**Candidates for a given minimum direct gap among crystals that contain aluminium**

The question addressed is which of 14 crystals that contain aluminium has a minimum direct gap of 3.2 eV, within 0.2 eV. The minimum direct gap is calculated one candidate at a time with PBE0 in VASP. The structures used here had been relaxed beforehand with PBE.

Known values of the mean atomic mass are available for every candidate, as listed here.

| candidate | structure | mean atomic mass (u) |
|---|---|---|
| Al2AsP | P3m1 | 40.0 |
| AlIn2As3 | P3m1 | 80.2 |
| Al2GaBN4 | Pm | 23.8 |
| AlIn2Sb3 | P3m1 | 103.7 |
| YAlO3 | P6_3/mmc | 32.8 |
| Al6SbAsP4 | Cm | 40.2 |
| AlIn2N3 | P3m1 | 49.8 |
| AlB2AsP2 | P3m1 | 30.9 |
| AlIn2P3 | P3m1 | 58.3 |
| Al3GaSe6 | R3 | 62.4 |
| Al3SbAs2 | Cm | 58.8 |
| YSc2AlO6 | R3 | 30.2 |
| YAlO3 | cubic perovskite | 32.8 |
| Al6SbAs2P3 | P3m1 | 43.9 |

Earlier results for crystals that contain aluminium show that those with a higher mean atomic mass mostly have a smaller minimum direct gap. This trend is used to guide the choice of candidates.

A first calculation was made for AlIn2P3, giving 2.5 eV. The value is too low. The search moves to a lower mean atomic mass. For AlIn2N3, with 49.8 u, the result is 1.8 eV. With AlIn2N3, the result moved in the wrong direction, contrary to the rule of thumb. The mean atomic mass alone is evidently not decisive, and the search was carried on. Since the result was too low, YAlO3 (P6_3/mmc) was chosen next for its lower mean atomic mass of 32.8 u. A value of 6.3 eV was obtained. A straight line through the last two results puts the target at a mean atomic mass of about 44.5 u. Of the remaining candidates, Al6SbAs2P3 comes nearest (43.9 u), and it gave 1.8 eV. According to a straight line through the last two results, a mean atomic mass of about 40.4 u is needed. The nearest remaining candidate, Al6SbAsP4 (40.2 u), gave 2.2 eV. To bring the result up, a candidate with a lower mean atomic mass is needed. The next calculation is for Al2AsP, with a mean atomic mass of 40.0 u, and gives 3.3 eV. Since this crystal meets the target, it is taken as the result of the search, which required six runs.